## Finding the biaxial strain in the (111) plane that gives ZrCu (CsCl type) the wanted volume per atom

The task here is to find the biaxial strain in the (111) plane at which ZrCu (CsCl type) has a volume per atom of 16.582 Å³, allowing 0.030 Å³ either way. The calculations use PBEsol in Quantum ESPRESSO. For this question, I am limited to -2, -1, 0, +1 and +2 %.

The first run, at 0 %, gives 16.739 Å³. My result is too high at this point. Since stretching a crystal usually gives it more volume, the next setting should be -1 %. It gives 16.577 Å³. The result is close enough to the target, so I end the search after two runs.